We want a crystal with a Fermi velocity of 4.84 ×10⁵ m/s, give or take 0.30 ×10⁵ m/s, from a set of 12 crystals that contain copper. Each candidate gets its own LDA calculation in CP2K.

We have the mean nearest-neighbour distance for all candidates from earlier calculations. They are listed here.

| candidate | structure | mean nearest-neighbour distance (Å) |
|---|---|---|
| AlCu | R-3m | 2.55 |
| Cu2O | antifluorite | 2.18 |
| CuSe | wurtzite | 2.32 |
| ScCuAsCl | R3m | 2.42 |
| CuSnO2 | P4mm | 2.00 |
| CoCu | WC type | 2.44 |
| NiCu2 | I4/mmm | 2.46 |
| Cu3Sn | I4/mmm | 2.66 |
| InCuAgSn | P3m1 | 2.59 |
| Al2CuAg | P4mm | 2.63 |
| CuI2 | P4/mmm | 2.57 |
| CuO | P4_2/mmc | 1.92 |

Among crystals that contain copper, a larger mean nearest-neighbour distance has mostly gone with a higher Fermi velocity in earlier results. That guides the choice here. The first candidate is CuI2. Its Fermi velocity comes out at 5.79 ×10⁵ m/s. The last result sits above the target. Next comes NiCu2, with its smaller mean nearest-neighbour distance of 2.46 Å, and it gives 4.85 ×10⁵ m/s. This crystal meets the target, and we stop.